This search looks for the share of Zn replaced by Mg that brings the band gap of Zn3HgTe2S2 (Cm) to 0.49 eV, to within 0.05 eV, using HSEsol in VASP 6.6.1. The geometry of each crystal came from an earlier relaxation with PBEsol, a method other than the one used for the values here. Runs are available at 0, 16.7, 66.7, 83.3 and 100 % and at no other settings.

At 83.3 %, the opening run comes out at 1.24 eV. This result is above the target, and one run alone cannot show which way the setting should move, so the next run is made at 100 %, giving 1.52 eV.

On a linear estimate, the target lies at about 39 %. The nearest setting that can be used is 16.7 %, and it gives 0.72 eV. That moved in the right direction without quite getting there, and a run further on at 0 % gives 0.50 eV. The result sits close enough to the target to count as a hit, and the search finishes after four runs.